## Locating the pressure that gives In3CuAg2Au9 (P3m1) a chosen volume per atom

Calculations with PBE, run in Quantum ESPRESSO 7.5, are used to find the pressure at which In3CuAg2Au9 (P3m1) has a volume per atom of 19.542 Å³ to within 0.070 Å³. Only the following settings can be calculated: 0, 2, 4, 6 and 8 GPa.

The first run, at 0 GPa, gives 20.697 Å³. With the result too high and given that pressure lowers the volume per atom, the search moves to 2 GPa: 20.267 Å³. A straight line through the last two runs reaches the target at about 5.4 GPa. The nearest available setting is 6 GPa, which gives 19.552 Å³. The result is close enough to the target, and no further runs are needed.

The table below gives every run, in chronological order.

| pressure (GPa) | volume per atom (Å³) |
|---|---|
| 0 | 20.697 |
| 2 | 20.267 |
| 6 | 19.552 |